The density of LiHgB2C2 (P-3m1) is to be brought to 7.19 g/cm³ (tolerance 0.03 g/cm³) by varying the pressure. Each run uses r2SCAN+D3(BJ)-ATM in the unnamed code. Available settings for the runs: 0, 2, 4, 6 and 8 GPa. No other values can be run.

Initial setting 8 GPa. Result: 7.31 g/cm³.

So far the value is too high. The next run uses 6 GPa, chosen because pressure raises the density. It gives 7.19 g/cm³. That meets the target 7.19 g/cm³ within tolerance. Search stopped after two runs.